# The mean nearest-neighbour distance of K2BrCl (P4/mmm) as a function of pressure

The question for K2BrCl (P4/mmm) is at which pressure its mean nearest-neighbour distance reaches 3.12 Å, within 0.01 Å. We answer it with PBE calculations in Quantum ESPRESSO. It is worth keeping in mind that the runs are limited to a fixed set of settings, namely 0, 1.5, 3 and 4.5 GPa.

The search begins at 0 GPa, where the value is 3.27 Å.

Our current result is too high. We know from physics that pressure usually brings the atoms closer together. This points to 3 GPa as the next setting, and the calculation gives 3.12 Å. With this value inside the tolerance, the search is complete after two runs.